We now ask which of 10 crystals of space group Immm has a formation energy of -1.91 eV/atom, within 0.05 eV/atom, calculating the formation energy for one candidate at a time with PBEsol in the unnamed code. Each candidate's mean nearest-neighbour distance is already available from earlier calculations, and the table below sets these values out.

| candidate | mean nearest-neighbour distance (Å) |
|---|---|
| ZrHf2Se6 | 2.738 |
| Y3Ga8 | 2.619 |
| Ba2SrCaO8 | 1.844 |
| ThCr2B6 | 1.947 |
| SrCd2O3 | 2.273 |
| SiSnPb2O8 | 1.920 |
| MnFeNiPt5 | 2.694 |
| ZrHf2S6 | 2.664 |
| ZrHf2O6 | 2.184 |
| Hf3CN2 | 2.260 |

Within crystals of space group Immm, earlier results show that a higher formation energy is mostly found together with a larger mean nearest-neighbour distance, and we let this guide the choice.

1. For the first candidate, MnFeNiPt5, the formation energy comes to -0.24 eV/atom.
2. This is too high, so a crystal with a smaller mean nearest-neighbour distance is chosen next: ThCr2B6, with a mean nearest-neighbour distance of 1.947 Å. It gives -0.65 eV/atom.
3. Since the result is too high, Ba2SrCaO8 comes next. Its mean nearest-neighbour distance of 1.844 Å is smaller. The calculation gives -1.91 eV/atom.

For Ba2SrCaO8 we obtain -1.91 eV/atom, which meets the target of -1.91 eV/atom, and we stop after three runs.